The question is at what pressure the density of GaInAsN (R3m) reaches 6.30 g/cm³, to within 0.02 g/cm³. It is answered by calculations with rVV10 in the unnamed code. The set-up allows 0, 1, 2, 3 and 4 GPa only, so any answer has to come from one of these.

A first calculation at 0 GPa comes out at 5.89 g/cm³. Because pressure raises the density, and the current value is too low, 2 GPa is the setting to try next. It gives 6.11 g/cm³. A straight line through the last two runs reaches the target at about 3.7 GPa. The nearest setting available is 4 GPa, which gives 6.29 g/cm³. This meets the target of 6.30 g/cm³ to within the tolerance, and the search ends.